Screening crystals that contain magnesium for a target elastic constant C12

Among 14 crystals that contain magnesium, we seek one with an elastic constant C12 of 75 GPa ± 4 GPa, computing candidates in turn with MACE-MPA-0 using MACE 0.3.16.

Previously calculated formation energies of the candidates are given below.

```
candidate            formation energy (eV/atom)
Mg2In2O5 (P6_3/mmc)                       -2.12
MgZn2Cd2O5 (R3m)                          -1.59
MgZnS2 (R3m)                              -1.10
Mg3AsP (P-3m1)                            -0.60
MgZn3O4 (P4/mmm)                          -1.78
Mg7Ta (Fm-3m)                              0.20
Mg2ZnGeO4 (P4/mmm)                        -1.87
La2MgGeO6 (P4/mmm)                        -2.89
Mg3Sb2P4 (P-43m)                          -0.15
Mg3Hg2Se5 (I-4m2)                         -0.83
Mg4SiGeO8 (I-4)                           -2.68
Mg2HgTe2Se (I-4m2)                        -0.74
MgZn5S6 (R3)                              -0.91
MgZnPt6O8 (Pm-3)                          -0.76
```

Among crystals that contain magnesium, a higher formation energy has mostly gone with a lower elastic constant C12 in earlier results, and this guides the search.

The calculation begins with Mg2ZnGeO4 and yields 112 GPa.

This is too high, so a crystal with a higher formation energy follows: MgZnS2 (-1.10 eV/atom), giving 47 GPa.

Linear estimation suggests a formation energy of about -1.43 eV/atom. Among those left, MgZn2Cd2O5 (-1.59 eV/atom) is closest, with a result of 74 GPa.

The search stops here: this is the crystal sought.